Calculations with r2SCAN+D3(BJ) in GPAW are used to find a suitable strain along [0001] under uniaxial stress for AlGa5N6 (R3). The target is a band gap of 2.872 eV. The tolerance is 0.006 eV. The crystal structures were relaxed beforehand with r2SCAN. Calculations are restricted to the settings -1, -0.5, 0, +0.5 and +1 %.

Run one uses -1 %. It yields 2.897 eV. With 0 %, the second run gives 2.872 eV. It is chosen because the first run, made at the end of the range, gave a value that is too high. Only one side of the range was left to search. The result is close enough to the target. The search finishes after two runs.